The aim is to find, among 11 crystals that contain tin, one with an effective hole mass of 0.311 mₑ (tolerance 0.050 mₑ). Each candidate is calculated in turn with rVV10 in the unnamed code.

The table lists the minimum direct gap for each candidate, from previous calculations.

| candidate | structure | minimum direct gap (eV) |
|---|---|---|
| SnHCl2 | P2_1/c | 2.788 |
| BaSnBr4 | P4/nmm | 2.621 |
| Ge7SnO8 | Cm | 1.511 |
| PtSnS4 | P2/m | 1.087 |
| SrSnO2 | P4mm | 1.502 |
| GeSn3O4 | P4mm | 1.628 |
| CdSnO2 | P4/nmm | 1.376 |
| TaSn2BiO6 | Pmm2 | 1.648 |
| BaSnO2 | Cmc2_1 | 1.357 |
| Ge7SnSe7S | Pm | 0.774 |
| TiSn3Se3S5 | P3m1 | 0.368 |

Among crystals that contain tin, a larger minimum direct gap has mostly gone with a larger effective hole mass in earlier results, so the search uses that.

SrSnO2 first: 0.699 mₑ. Too high. Moving to a smaller minimum direct gap, I ran PtSnS4 (minimum direct gap 1.087 eV) and got 0.490 mₑ. A straight line through the last two results puts the target at a minimum direct gap of about 0.732 eV. The closest remaining candidate is Ge7SnSe7S (0.774 eV), which gives 0.437 mₑ. Too high, so next a crystal with a smaller minimum direct gap: TiSn3Se3S5 (0.368 eV), which gives 0.211 mₑ. Result after four runs: no hit. Based on the values so far and the search rule, the crystal being sought should have a minimum direct gap between 0.368 eV and 0.774 eV, but none of the untried candidates falls in that range. Closest was TiSn3Se3S5 at 0.211 mₑ.